Which of 10 crystals that contain phosphorus has a band gap of 5.058 eV, within 0.100 eV? We calculate the band gap of one candidate at a time with r2SCAN+D3(BJ) in GPAW. The structures come from an earlier relaxation with PBE.

We already know the mean atomic mass for all candidates. Here are the values.

```
candidate   structure  mean atomic mass (u)
AlGaPN             Pc                 35.42
InP3O9             Cc                 27.06
Al5GaSb5P          Pm                 70.37
Al2GaP3         I-4m2                 36.10
In2PN            P3m1                 68.66
Al2AsP          P-4m2                 39.96
AlGa3As2P2       Fmm2                 55.99
Cu2PF           P-4m2                 44.27
Na3PS4        P-42_1c                 28.52
GaP          wurtzite                 50.35
```

In earlier results for crystals that contain phosphorus, candidates whose mean atomic mass is higher mostly have a band gap that is smaller. This guides which one the search tries. First up is Al2GaP3, yielding 1.964 eV. The result falls short. The next candidate, Na3PS4, has a lower mean atomic mass of 28.52 u and yields 2.650 eV. That is too low, so we pick a crystal with a lower mean atomic mass: InP3O9, with 27.06 u. It gives 5.113 eV. This is the crystal the search is after, found after three runs.